## Finding the pressure that gives Ni5AuSn6 (R-3) a chosen lattice parameter c

Goal: a lattice parameter c of 15.085 Å for Ni5AuSn6 (R-3), within 0.020 Å, by choosing the pressure. Method: PBEsol, run in VASP. Only the settings 0, 4, 8 and 12 GPa are open to us.

We begin at 0 GPa. The result is 15.251 Å. So far the value is too high. We know that pressure usually shortens the lattice parameters. The search therefore moves to 8 GPa. The result is 15.014 Å. By a linear estimate, the target lies at about 5.6 GPa. The nearest setting available is 4 GPa, which yields 15.124 Å. The target of 15.085 Å is bracketed by 4 GPa and 8 GPa. There is no setting between these two. Neither result is within the tolerance. We report 4 GPa as closest, with 15.124 Å. A straight line between the two results hits the target at roughly 5.4 GPa.

All runs so far are collected below in the order in which they were carried out.

\begin{tabular}{lr}
\hline
pressure (GPa) & c (Å) \\
\hline
0 & 15.251 \\
8 & 15.014 \\
4 & 15.124 \\
\hline
\end{tabular}